## Finding the share of Li replaced by Na at which Li2O (antifluorite) reaches a target lattice parameter a

Which share of Li replaced by Na gives Li2O (antifluorite) a lattice parameter a of 4.9518 Å? We accept results within 0.0500 Å. The calculations use Quantum ESPRESSO with PBEsol. Only a fixed set of settings can be used. These are 0, 25, 62.5, 87.5 and 100 %.

We start at 100 %. The result is 5.5398 Å.

The first setting lies at the end of the range. Its value is too high. So the search continues on the one side that is left, with 87.5 %. This gives 5.4480 Å.

Fit a straight line to the last two points. It predicts the target at about 20 %. So we try 25 %, which gives 4.9246 Å.

The result at 25 %, 4.9246 Å, lies within the tolerance. We stop after three runs.